## Screening crystals that contain strontium for a chosen minimum direct gap

The task: find which of 10 crystals that contain strontium reaches a minimum direct gap of 6.8 eV, within 0.1 eV, calculating one candidate at a time with PBEsol in the unnamed code.

For each candidate, the formation energy is known from earlier calculations:

\begin{tabular}{lrr}
\hline
candidate & structure & formation energy (eV/atom) \\
\hline
SrTiAl2O6 & P4/mmm & -2.7029 \\
KSrCO3F & P-6m2 & -2.4825 \\
BaSrCa2Sb2O & I4mm & -1.7029 \\
BaSrMg4Sb4 & P2/m & -0.7729 \\
SrHfO3 & Pnma & -3.4259 \\
Sr3BPO3 & P6\_3/mmc & -2.3878 \\
Sr2HfSnO6 & I4/m & -2.8796 \\
Ba2SrTi3O9 & Pm & -3.2351 \\
Ba2SrF6 & P-3m1 & -3.9127 \\
Sr2NF & Fd-3m & -1.9242 \\
\hline
\end{tabular}

Earlier results for crystals that contain strontium show that those with a higher formation energy mostly have lower values of minimum direct gap. This guides the choice. The search starts with Sr2NF: 1.4 eV. Too low. Moving to a lower formation energy, the next candidate is Ba2SrF6 (-3.9127 eV/atom), which yields 6.8 eV. That meets the target of 6.8 eV, and the search stops after two runs.